Calculations with r2SCAN+rVV10 in the unnamed plane-wave code are used to identify which of 11 films that contain molybdenum reaches a surface energy of 3.37 J/m², within 0.10 J/m², by taking the candidates one at a time. Each candidate's mean nearest-neighbour distance is available from earlier calculations, and the table that follows sets these values side by side.

```
candidate        crystal structure    film  mean nearest-neighbour distance (Å)
BaMoO4(001)                 I4_1/a  12.6 Å                                1.926
NbWMo2(010)                   Cmm2   9.1 Å                                2.693
TaWMo(100)                    I4mm   6.4 Å                                2.615
MoGeO2(11-20)                 R-3m   5.6 Å                                2.023
ZnMoN2(11-20)             P6_3/mmc   7.2 Å                                1.928
Ti3Al2Mo(10-10)              P-3m1  11.6 Å                                2.668
InMoO4(010)                   Cmmm  10.2 Å                                1.984
ZnMoO4(001)                   P2/c   4.9 Å                                1.788
WMoN2(11-20)                  P3m1   8.7 Å                                1.983
MoPbO4(001)                 I4_1/a  12.0 Å                                1.892
Ta3WMo2(110)                P4/mmm   6.8 Å                                2.750
```

For films that contain molybdenum, earlier results suggest that the mean nearest-neighbour distance and the surface energy tend to rise together: a larger mean nearest-neighbour distance mostly comes with a higher surface energy. This guides the choice of candidates. We start with MoGeO2(11-20), for which the calculation gives 1.20 J/m². Being below the target, the result points toward a larger mean nearest-neighbour distance, so we calculate Ti3Al2Mo(10-10) (2.668 Å) and find 2.63 J/m². The result falls short of the target. We therefore choose Ta3WMo2(110), with its larger mean nearest-neighbour distance of 2.750 Å, and the calculation gives 3.38 J/m². With that, the search is over, since this crystal matches the target within the tolerance after three runs.